A target mean nearest-neighbour distance among crystals of space group P6/mmm

The task: find one of 11 crystals of space group P6/mmm whose mean nearest-neighbour distance is 2.03 Å, within 0.03 Å. We calculate candidates one by one with SevenNet-l3i5 in SevenNet.

Each candidate comes with a known mean atomic mass, listed below.

| candidate | mean atomic mass (u) |
|---|---|
| MgCu2 | 50.5 |
| TaAl2 | 78.3 |
| MgCo6Si6 | 42.0 |
| Na3N | 20.7 |
| GdRh5 | 112.0 |
| Zr | 91.2 |
| MgCo6Ge6 | 62.6 |
| CrMoB4 | 31.9 |
| KAs4BrO6 | 42.9 |
| YNi4B | 55.7 |
| MgB2 | 15.3 |

Among crystals of space group P6/mmm, a higher mean atomic mass mostly goes with a larger mean nearest-neighbour distance, as earlier results show. This guides our next pick. MgCo6Ge6 goes first. It gives 2.45 Å. Above the target. Next comes Na3N, with a lower mean atomic mass of 20.7 u. It gives 2.48 Å. The result for Na3N moves away from the target. This goes against the rule of thumb. So the mean atomic mass is not all that counts. The search goes on. We need a lower value, so we move to a lower mean atomic mass. MgB2 has 15.3 u and gives 2.02 Å. This crystal fits the target of 2.03 Å. We end the search here.